Goal: a mean nearest-neighbour distance of 2.9515 Å (tolerance 0.0004 Å) for Ti (hcp), by adjusting the biaxial strain in the (0001) plane. Method: GFN1-xTB in tblite 0.8.0. Calculations can be carried out at 0, +0.5, +1 and +1.5 % and at no other setting.

I began with a run at 0 %, which gave 2.9558 Å. Because the first result was too high at the extreme setting, only one side of the range is left to search. I took +1 % next and obtained 2.9512 Å. The result lies within the tolerance of the target, so no further runs are needed.